Finding the biaxial strain in the (001) plane that gives CeO2 (fluorite) a chosen in-plane stress

Using PBEsol in CP2K, we search for the biaxial strain in the (001) plane at which the in-plane stress of CeO2 (fluorite) comes to -3.248 GPa, allowing a deviation of 0.600 GPa. The calculations cover only the settings -1.5, -0.75, +0.75 and +1.5 %.

The first run, at +1.5 %, gives 5.703 GPa. The value so far is too high. Since more stretching needs more tensile stress, the next run moves to -0.75 %, which gives -3.042 GPa. The value falls within the tolerance, which concludes the search.